Matching a wanted defect formation energy within oxygen vacancies

We seek a crystal among 15 oxygen vacancies with a defect formation energy of 5.152 eV, within 0.080 eV. The defect formation energy is computed for one candidate at a time. The calculations use PBE in VASP.

From earlier calculations we have the following maximum shifts of a host atom.

| candidate | crystal structure | defect | max. shift of a host atom (Å) |
|---|---|---|---|
| TaInSi2O8 | I-4m2 | O vacancy (2-fold site), cell of 35 atoms | 0.194 |
| ZrTiO4 | I-4m2 | O vacancy (next to 2 Ti and 1 Zr), +1.6% biaxial strain in the (001) plane, cell of 29 atoms | 0.251 |
| KLaTi2O6 | Amm2 | O vacancy (site 1 of 4), cell of 29 atoms | 0.432 |
| ZrHfTi2O8 | Pm | O vacancy (site 1 of 8), cell of 23 atoms | 0.162 |
| Zr2SiGeO8 | Cmm2 | O vacancy (site 4 of 4), cell of 23 atoms | 0.746 |
| Ta3NbO10 | Pm | O vacancy (site 3 of 10), cell of 27 atoms | 0.184 |
| In2Si2O7 | C2/m | O vacancy (site 2 of 3), cell of 32 atoms | 0.337 |
| MgZnO2 | C2/m | O vacancy (next to 3 Mg and 3 Zn), cell of 31 atoms | 0.335 |
| GaInCdO4 | Imma | O vacancy (next to 1 Cd, 1 Ga and 2 In), cell of 27 atoms | 0.465 |
| ZrHf3O8 | P1 | O vacancy (site 1 of 8), cell of 23 atoms | 0.086 |
| Zr3HfO8 | P-4m2 | O vacancy (site 3 of 4), cell of 47 atoms | 0.094 |
| ZrHfO4 | P2_1/m | O vacancy (site 3 of 4), cell of 23 atoms | 0.113 |
| LuAl3O6 | Cm | O vacancy (site 3 of 6), cell of 29 atoms | 0.167 |
| SiO2 | C2/c | O vacancy (site 3 of 5), cell of 23 atoms | 0.190 |
| AlAgO2 | R-3m | O vacancy, cell of 27 atoms | 0.551 |

The choice rests on earlier results for oxygen vacancies. There, a larger maximum shift of a host atom mostly comes with a lower defect formation energy.

The search begins with the O vacancy in KLaTi2O6. It gives 5.059 eV. The value falls short of the target. We pick a smaller maximum shift of a host atom. The O vacancy in In2Si2O7 has 0.337 Å and yields 5.130 eV. This matches the target of 5.152 eV. The crystal sought is found after two runs.